## Screening of crystals that contain gold for a target maximum zone-centre phonon frequency without LO shift

Among 13 crystals that contain gold, the aim was to find one with a maximum zone-centre phonon frequency without LO shift of 154.40 cm⁻¹ within 20.00 cm⁻¹. The maximum zone-centre phonon frequency without LO shift was calculated for one candidate at a time with SevenNet-l3i5 in SevenNet 0.13.0. The table below gives the mean nearest-neighbour distance for each candidate, as obtained in previous calculations.

| candidate | mean nearest-neighbour distance (Å) |
|---|---|
| GaAuO3 (C2/c) | 2.011 |
| InCoAu2Sn (P3m1) | 2.746 |
| AlAuSe2 (P3m1) | 2.486 |
| LiAu7O4 (C2/m) | 1.985 |
| CuAu2Sn3 (R-3c) | 2.736 |
| InAuSe (P4/mmm) | 2.840 |
| Co5Au4Sn3 (P3m1) | 2.580 |
| Zn2AgAuPd2 (P-6m2) | 2.639 |
| Cu5AuSn6 (C2/m) | 2.651 |
| Au2AsPO8 (C2) | 1.708 |
| Zr4Ti4Ag3Au (I4mm) | 2.874 |
| InNiAg2Au (R3m) | 2.772 |
| Ni2CuAuSn4 (P2/m) | 2.607 |

Among crystals that contain gold, earlier results showed that the maximum zone-centre phonon frequency without LO shift was mostly lower where the mean nearest-neighbour distance was larger, and candidates were chosen accordingly. Starting with Co5Au4Sn3, we obtained 217.05 cm⁻¹. The value was above the target. A crystal with a larger mean nearest-neighbour distance, Cu5AuSn6 at 2.651 Å, was calculated next and yielded 200.56 cm⁻¹. A linear estimate from the two most recent results put the target near a mean nearest-neighbour distance of 2.850 Å. The closest remaining candidate was InAuSe, with 2.840 Å, which yielded 119.23 cm⁻¹. The straight line through the previous two results reached the target at a mean nearest-neighbour distance of about 2.758 Å. Among those left, InCoAu2Sn was nearest, at 2.746 Å, and its result was 141.13 cm⁻¹. This value agreed with the target of 154.40 cm⁻¹ within the tolerance, and the crystal was taken as the one sought.